Determination of the strain along [0001] under uniaxial stress that yields a prescribed maximum zone-centre phonon frequency without LO shift in TeSeO6 (R-3)

At which strain along [0001] under uniaxial stress does the maximum zone-centre phonon frequency without LO shift of TeSeO6 (R-3) come to 718 cm⁻¹, within 1 cm⁻¹? This is determined below with PBEsol in the unnamed code. The settings considered here are restricted to -1.2, 0, +1.2 and +2.4 %.

A first calculation at 0 % gives 735 cm⁻¹. Since the value is too high and the direction of change is not yet known, a second calculation is carried out at +1.2 %, yielding 727 cm⁻¹. A linear estimate from the last two runs places the target near +2.5 %. The closest setting available is +2.4 %, and it yields 718 cm⁻¹. This lies within the tolerance, and the search was concluded after three runs.